Which strain along [0001] under uniaxial stress brings the density of Zn8TeSe7 (R3m) to 5.394 g/cm³ within 0.004 g/cm³? Runs with PBEsol in VASP answer this. We can only run the calculations at -1.5, -0.75, 0, +0.75 and +1.5 %.

First run: 0 %, giving 5.413 g/cm³. The value so far is too high. Since stretching a crystal usually lowers its density, the next setting is +0.75 %. It gives 5.392 g/cm³. That is close enough to 5.394 g/cm³. The search stops after two runs.